# A screen of crystals with the fluorite structure by Grüneisen parameter

Which of 9 crystals with the fluorite structure has a Grüneisen parameter of 1.958, within 0.030? The Grüneisen parameter is calculated for one candidate at a time. The calculations use PBEsol in VASP 6.6.1.

Earlier calculations give the Debye temperature of each candidate. The table lists them.

```
candidate	elastic Debye temperature (K)
PbCl2	168.39
PbF2	226.73
NiGe2	292.32
SrF2	371.42
SrCl2	239.32
BaCl2	200.08
CaF2	504.88
IrSn2	221.46
CaCl2	280.75
```

Earlier results cover crystals with the fluorite structure. In them, the Grüneisen parameter is mostly smaller where the Debye temperature is higher. This helps decide which candidate to try.

The first candidate is CaF2. Its Grüneisen parameter comes out at 1.786.

That is too low. So the next crystal should have a lower Debye temperature. The choice is SrF2, with a Debye temperature of 371.42 K. It gives 1.665.

SrF2 shows the limits of the guide. Its result is further from the target. The Debye temperature does not explain everything. The search goes on. We need a higher value and turn to NiGe2, with a lower Debye temperature of 292.32 K. It returns 1.954.

That is close enough to 1.958. So this crystal is the answer. It took three runs.